The density of 13 crystals of three elements is not yet known. One with 4.97 g/cm³, within 0.30 g/cm³, is wanted. They are calculated one at a time with PET-OMat-S in UPET. Known beforehand is the mean atomic mass of every candidate:

| candidate | mean atomic mass (u) |
|---|---|
| Al8BC5 (R-3m) | 20.48 |
| BeGeP2 (I-42d) | 35.90 |
| NiPtGe2 (P2_1/c) | 99.76 |
| HfTiSi2 (Pmmm) | 70.63 |
| Ta2Nb3N5 (R-3m) | 71.07 |
| Mn3AlC (Pm-3m) | 40.76 |
| Cs4Sb3As3 (Cm) | 112.17 |
| GaBi3Br3 (Pm-3m) | 133.77 |
| ZrRuP (P-62m) | 74.42 |
| InAg4Ge (P-6m2) | 103.16 |
| ZnIn2S4 (Aem2) | 60.47 |
| Sc2ZnAl (Heusler) | 45.57 |
| WMoO5 (I4mm) | 51.40 |

Earlier results for crystals of three elements show that a higher mean atomic mass mostly goes with a higher density. This guides the choice among the candidates.

The first calculation, for InAg4Ge, gives 8.94 g/cm³. Since this exceeds the target, the search moves to a lower mean atomic mass. ZnIn2S4 has 60.47 u and gives 4.02 g/cm³. By a straight line through the last two results, the target lies near a mean atomic mass of 68.71 u. HfTiSi2 comes closest among the rest (70.63 u) and gives 7.22 g/cm³. Nothing was found in three runs. By the search rule and the results so far, the mean atomic mass of the wanted crystal lies between 60.47 u and 70.63 u. No candidate left to try falls there. The closest was ZnIn2S4's, 4.02 g/cm³.